The volume per atom of La3Ti2N3O4 (I-4m2) depends on the biaxial strain in the (001) plane. We seek the setting that gives 13.29 Å³, within 0.02 Å³, using calculations with CHGNet 0.3.0 in the chgnet package. The admissible settings for a run are -4.5, -3, -1.5 and 0 %. No other values can be treated.

A first calculation at 0 % gives a value of 13.49 Å³. As the value found so far is too high and stretching a crystal usually gives it more volume, the search continues with -3 %. The result at this setting is 13.13 Å³. A straight line through the last two runs reaches the target at about -1.7 %. The nearest available setting is -1.5 %, which gives 13.30 Å³. The result therefore meets the target within the tolerance. In total, three runs were needed.